# Selecting from crystals of space group R3m by minimum optical phonon frequency

Here we search 12 crystals of space group R3m for a minimum optical phonon frequency of 19.49 cm⁻¹ within 2.00 cm⁻¹. We run PBEsol calculations in the unnamed code, one candidate after the other.

The following table gives the volume per atom for each candidate, as obtained in earlier calculations.

```json
[
  {"candidate": "Ga3In2Sb5", "volume per atom (Å³)": 31.0},
  {"candidate": "Si7Ge", "volume per atom (Å³)": 20.3},
  {"candidate": "Si3GeSnC3", "volume per atom (Å³)": 13.8},
  {"candidate": "Ga4SbAs2P", "volume per atom (Å³)": 23.4},
  {"candidate": "GaIn6Sb7", "volume per atom (Å³)": 33.8},
  {"candidate": "InBSbN", "volume per atom (Å³)": 17.1},
  {"candidate": "VMoC2", "volume per atom (Å³)": 11.8},
  {"candidate": "Ga4BSb2As3", "volume per atom (Å³)": 22.8},
  {"candidate": "Mg2Cd3Te5", "volume per atom (Å³)": 33.8},
  {"candidate": "ScInCdO4", "volume per atom (Å³)": 13.6},
  {"candidate": "Al5AsP3N", "volume per atom (Å³)": 18.8},
  {"candidate": "Al5SbAs3P", "volume per atom (Å³)": 23.5}
]
```

We can use what is known about crystals of space group R3m. In earlier results, those with a larger volume per atom mostly had a lower minimum optical phonon frequency, and we choose the next candidate accordingly.

1. Our first calculation is for ScInCdO4, with a result of 56.29 cm⁻¹.
2. Too high. We therefore choose Ga4SbAs2P, with a larger volume per atom of 23.4 Å³, and obtain 40.63 cm⁻¹.
3. Since we are above the target, we move to a larger volume per atom. The candidate is Ga3In2Sb5 (31.0 Å³), and it gives 26.90 cm⁻¹.
4. The result is above the target, so the next candidate should have a larger volume per atom. We take GaIn6Sb7, whose volume per atom is 33.8 Å³, and get 20.06 cm⁻¹.

That is within the tolerance, so this crystal is the one we wanted.